## In search of the right biaxial strain in the (001) plane: the volume per atom of Zr4Hf3N7 (C2/m)

The aim here is to find the biaxial strain in the (001) plane at which Zr4Hf3N7 (C2/m) attains a volume per atom of 12.281 Å³, to within 0.020 Å³. The answer comes from calculations with MACE-MPA-0, run in MACE 0.3.16. Within this study, a crystal can be computed at 0, +1, +2 and +3 % only.

Starting at +3 % gives a value of 12.423 Å³.

It is well established that stretching a crystal usually gives it more volume. As the current result was too high, the setting +1 % was the sensible next choice, and it returned 12.132 Å³.

A straight line through the previous two results meets the target at approximately +2.0 %. Running at the nearest available setting, +2 %, gives 12.274 Å³.

That is close enough to the target of 12.281 Å³, so the search stops after three runs.